### A chosen band gap for Rb2Se (antifluorite), reached by varying the thickness of a film with (111) faces

At which thickness of a film with (111) faces does the band gap of Rb2Se (antifluorite) reach 1.706 eV, within 0.008 eV? Calculations with PBE+D3(BJ) in CP2K 2026.2 should answer this. Calculations can be done at 4.6, 9.2, 13.8 and 18.4 Å and at no other setting.

We start at 4.6 Å and get 1.591 eV.
We started at the end of the range, and the result came out too low. That leaves settings on one side only. Next is 9.2 Å, which gives 1.706 eV.
Good enough. The search is finished.